# Finding the biaxial strain in the (0001) plane that gives MgZn4S5 (R3m) a chosen maximum zone-centre phonon frequency without LO shift

Our task is to find the biaxial strain in the (0001) plane at which MgZn4S5 (R3m) has a maximum zone-centre phonon frequency without LO shift of 410.9 cm⁻¹, within 1.0 cm⁻¹. Calculations with r2SCAN, run in the unnamed plane-wave code, will answer it. We can carry out runs at -1.5, 0, +1.5 and +3 % and at no other settings.

The search opens with a run at +1.5 %, which gives 390.6 cm⁻¹. This is too low, and a single run does not tell us which way to go. A second run at +3 % gives 382.4 cm⁻¹. A linear estimate from the last two runs puts the target near -2.2 %. The nearest setting we can use is -1.5 %, and it gives 410.9 cm⁻¹. The search is finished, since this value is close enough to 410.9 cm⁻¹. It took three runs.